Determination of the biaxial strain in the (0001) plane at which GaCuS2 (R-3m) attains a target strain normal to the plane

Calculations with r2SCAN in GPAW 26.7.0 were used to find the biaxial strain in the (0001) plane that brings the strain normal to the plane of GaCuS2 (R-3m) to -1.1 % within 0.2 %. Within this data set, the setting takes the values -3, -1.5, +1.5 and +3 % only.

A first run was made at +3 %. It gives -2.3 %.

It is known that a crystal that is stretched in a plane usually gets thinner across it. As the value so far is too low, the next run used +1.5 % and yielded -1.2 %.

The result agrees with the target of -1.1 % within the tolerance, so no further runs were made.